We search 11 crystals that contain chromium for one with a transverse speed of sound of 3.295 km/s to within 0.050 km/s. Candidates are calculated one after another using rigid-ion Morse in LAMMPS. The table below lists the volume per atom of the candidates, as obtained in earlier calculations.

| candidate | structure | volume per atom (Å³) |
|---|---|---|
| CaCr4CoO8 | F-43m | 11.423 |
| CrFe3Co2O8 | R-3m | 10.364 |
| CaMgCr4O8 | F-43m | 11.428 |
| CrFeO3 | R32 | 9.669 |
| CrFe3O6 | R3 | 9.587 |
| Cr3FeO6 | R3 | 9.745 |
| MgCr4NiO8 | F-43m | 10.525 |
| ZnCr4CoO8 | F-43m | 10.483 |
| Cr3FeCo2O8 | R-3m | 10.475 |
| CrFeO3 | R3c | 9.668 |
| LiTiCrO4 | Imma | 10.625 |

Earlier results for crystals that contain chromium show a tendency for the transverse speed of sound to be lower when the volume per atom is larger. This is used to guide the selection.

We start with LiTiCrO4, which gives 4.497 km/s. The value exceeds the target, so we turn to a larger volume per atom and calculate CaMgCr4O8 (11.428 Å³), which yields 3.297 km/s. This value agrees with the target of 3.295 km/s within the tolerance, so this crystal is the one looked for.